Among 8 crystals that contain vanadium, which one has an effective electron mass of 2.746 mₑ, to within 0.050 mₑ? Each candidate is calculated in turn with PBEsol, using Quantum ESPRESSO.

Earlier calculations have already provided the band gap for all the candidates, which are listed here.

<table>
<tr><th>candidate</th><th>structure</th><th>band gap (eV)</th></tr>
<tr><td>Li3VTe3S</td><td>R3m</td><td>0.70</td></tr>
<tr><td>NbVMoO8</td><td>Cm</td><td>1.02</td></tr>
<tr><td>Ca3V2O8</td><td>C2/m</td><td>3.41</td></tr>
<tr><td>V2CrInO8</td><td>C2/m</td><td>1.00</td></tr>
<tr><td>ScV2GaO8</td><td>P-1</td><td>2.02</td></tr>
<tr><td>V4Co4SiGe3</td><td>P-43m</td><td>0.61</td></tr>
<tr><td>VZn2BO6</td><td>R3</td><td>2.31</td></tr>
<tr><td>MgV2O6</td><td>C2/m</td><td>2.52</td></tr>
</table>

For crystals that contain vanadium, previous calculations suggest that the band gap and the effective electron mass tend to rise together. We choose the next candidate on that basis.

First, V4Co4SiGe3 is calculated, giving an effective electron mass of 0.379 mₑ.

Too low. A larger band gap should help, so MgV2O6 is next, with a band gap of 2.52 eV. It gives 2.716 mₑ.

This is the crystal we were looking for, so the search stops here.